**Target band gap within a set of crystals of space group R-3m that contain chlorine**

The task is to find, among 11 crystals of space group R-3m that contain chlorine, one with a band gap of 4.796 eV within 0.200 eV. The band gap is calculated with PBEsol in FLEUR, candidate by candidate. The structures used here had been relaxed with PBE. Each candidate's mean atomic mass is known beforehand:

```
candidate    mean atomic mass (u)
KLaCl4                         53
Cd2BiCl                       117
Na2BrCl                        40
CuAg3Br2Cl2                    77
Li2ICl                         44
Mn2NCl                         40
Li4BrCl3                       27
K2ICl                          60
Ag2ICl                         95
GePbCl4                        70
Sr2NCl                         56
```

Earlier results for crystals of space group R-3m that contain chlorine show that those with a higher mean atomic mass mostly have a smaller band gap. This guides the choice.

We start with KLaCl4. Its band gap comes out as 3.957 eV. Too low. We move to a lower mean atomic mass and take Na2BrCl (40 u), which gives 4.034 eV. The value falls short, so we choose a lower mean atomic mass. Li4BrCl3, with 27 u, gives 4.864 eV. With the target, 4.796 eV, met, this is the crystal sought. The search ends after three runs.